Candidates for a target in-plane Young's modulus among single layers

Which of 14 single layers has an in-plane Young's modulus of 116.5 N/m within 4.0 N/m? Candidates are calculated one at a time with PBE in GPAW 26.7.0. Candidate mean nearest-neighbour distances from earlier calculations are tabulated below.

```
candidate   mean nearest-neighbour distance (Å)
Ga6Te2Se3S                                2.486
Ta2CS2                                    2.343
FeI2                                      2.833
Y2S3                                      2.683
BSb                                       2.149
SnBi2Te4                                  3.123
FeBr2                                     2.627
WSeS                                      2.465
GeSb2S4                                   2.660
GaGeTe                                    2.550
SnBiSbTe4                                 3.100
ZnSe                                      2.530
GeSn2Te6                                  2.870
Ti2BrN2Cl                                 2.247
```

For single layers, earlier results show that those with a larger mean nearest-neighbour distance mostly have a lower in-plane Young's modulus. The next candidate is chosen on this basis.

Starting with SnBiSbTe4, the calculated in-plane Young's modulus is 71.5 N/m.

The last value is too low. Moving to a smaller mean nearest-neighbour distance, the next candidate is FeI2, with 2.833 Å. It gives 29.1 N/m.

The result for FeI2 moved away from the target, contrary to the rule of thumb. The mean nearest-neighbour distance is therefore not the only factor. The search continues. Since the value falls short of the target, Ti2BrN2Cl is chosen next for its smaller mean nearest-neighbour distance of 2.247 Å. Result: 116.5 N/m.

This is the crystal sought, and the search ends.